The task is to find a crystal with a mean nearest-neighbour distance of 2.878 Å, within 0.020 Å, among 11 crystals of space group Fm-3m. Calculations run one by one with SevenNet-0 in SevenNet 0.13.0.

The mean atomic mass is already known for every candidate:

```
candidate,mean atomic mass (u)
ZrTiSn2O6,47.3
Ba2IrBiO6,77.2
Cs2NaFeF6,45.9
K2TeBrF6,40.0
Na3TlF6,38.7
Cs3FeF6,56.9
CaNb2O6,35.8
Rb2YAuCl6,67.0
Cs3YbF6,68.6
Ca2TiBiO6,43.3
Mg2FeH6,12.3
```

Known trend for crystals of space group Fm-3m: mean atomic mass and mean nearest-neighbour distance mostly rise together. The choice of candidates follows this. The first candidate is K2TeBrF6. Its mean nearest-neighbour distance comes out as 2.416 Å. Too low. So the next pick has a higher mean atomic mass. Rb2YAuCl6, with 67.0 u, gives 2.886 Å. This is the crystal the search was for. The search ends.